The question is at which pressure the volume per atom of In2Ge2O7 (C2/m) comes to 13.19 Å³, within 0.08 Å³. It was answered by calculations with PBEsol using the unnamed code. Results can be obtained at -2, 0, 0.9, 4.5, 9, 15 and 22.5 GPa, and at no other settings.

At 0 GPa, the first calculation yielded 13.01 Å³. The result up to this point was too low. This, together with the fact that pressure lowers the volume per atom, led to −2 GPa being calculated next, and 13.20 Å³ was obtained. This result is within the tolerance, so the search was concluded. Interpolation between the runs places exactly 13.19 Å³ at about −1.895 GPa.